Identification of a crystal with a given band gap among crystals that contain aluminium

The question considered here is which of 10 crystals that contain aluminium has a band gap of 0.898 eV, within 0.050 eV. The band gap is calculated for one candidate at a time with PBEsol in Quantum ESPRESSO.

For each of the candidates, the formation energy is already known from previous calculations and is shown below.

```
candidate	formation energy (eV/atom)
Al3As2P (Imm2)	-0.481
Al2GaInSe6 (P1)	-0.659
TiAl3 (Cu3Au type)	-0.388
AlGa3Sb4 (Cc)	-0.121
AlIn2PN2 (I-4m2)	-0.335
Al2InB2N5 (R3m)	-0.665
ZrAl2PbO6 (R32)	-2.629
Al4Ag (I4/mmm)	-0.032
AlGa3As3N (Pmm2)	-0.295
Al3Ni4 (I4/mmm)	-0.397
```

The choice follows a trend seen in earlier results for crystals that contain aluminium, in which a higher formation energy mostly goes with a smaller band gap.

The search begins with AlGa3As3N. Its band gap is calculated to be 0.000 eV.

The value lies below the target. The search therefore turns to Al2InB2N5, whose formation energy of -0.665 eV/atom is lower, and obtains 0.927 eV.

Since this result is within the tolerance, the crystal in question is the one looked for.